Goal: a minimum direct gap of 6.989 eV for CdF2 (fluorite), within 0.005 eV, set by biaxial strain in the (001) plane. All runs are mBJ calculations in VASP 6.6.1. Before the calculations, each structure was relaxed with PBEsol. Only the following settings are available for runs: 0, +0.75, +1.5 and +2.25 %.

At 0 %, the result is 7.048 eV. The first run already used a setting at the end of the range, and its value came out too high. That leaves only the settings on one side of it, so the next run uses +0.75 %. It gives 7.018 eV. A linear estimate from the last two runs puts the target at about +1.47 %. The run at +1.5 %, the closest setting, gives 6.989 eV. With this result inside the tolerance, the search ends. It took three runs.